The aim was to find which of 16 crystals that contain tantalum had a band gap of 4.78 eV, within 0.20 eV. The band gap was calculated for one candidate at a time with PBE0 in VASP. The calculations used structures relaxed beforehand with PBE.

Each candidate's mean atomic mass was available in advance and is tabulated here.

| candidate | mean atomic mass (u) |
|---|---|
| Li2TaNbGe2O10 (P2_1/m) | 37 |
| TaSbO5 (I4mm) | 55 |
| TaAgO3 (R-3c) | 67 |
| ScTaPb2S6 (C2/m) | 83 |
| ScTaPb2O6 (Fm-3m) | 74 |
| Ba2ScTaO6 (P4/mmm) | 60 |
| TaAlPb2O6 (P4/mmm) | 72 |
| TaPb2BiS6 (C2/m) | 100 |
| ScTaO4 (Cmmm) | 48 |
| TaV2BiO10 (Pm) | 47 |
| ScTaO4 (P2_1) | 48 |
| TaInO4 (Cmcm) | 60 |
| Ta2NbVO10 (Amm2) | 48 |
| TaPb2AsS6 (C2/m) | 86 |
| Ba2TaAlO6 (P4/mmm) | 58 |
| TaPb2SbS6 (C2/m) | 91 |

Earlier results for crystals that contain tantalum showed that those with a higher mean atomic mass mostly had a smaller band gap. This trend guided the choice of candidates.

The first candidate was TaPb2SbS6, with a calculated band gap of 1.50 eV. The result lay below the target. The next candidate, ScTaO4 (Cmmm), had a lower mean atomic mass (48 u) and gave 4.81 eV. This was the crystal sought, and the search for 4.78 eV ended after two runs.